It is asked at which strain along [110] under uniaxial stress the transverse strain of BP (zinc blende) reaches 0.14 %, within 0.03 %. The question is answered by calculations with LDA in SIESTA 5.4.2. The settings open to calculation are restricted to -2, -1, +1 and +2 %.

A value of −0.12 % results from the first run, at +1 %. The value obtained so far is too low. Since a crystal that is stretched in one direction usually shrinks across it, the next run is made at −1 %, which gives 0.13 %. This value lies within the tolerance of the target, so the search is concluded after two runs.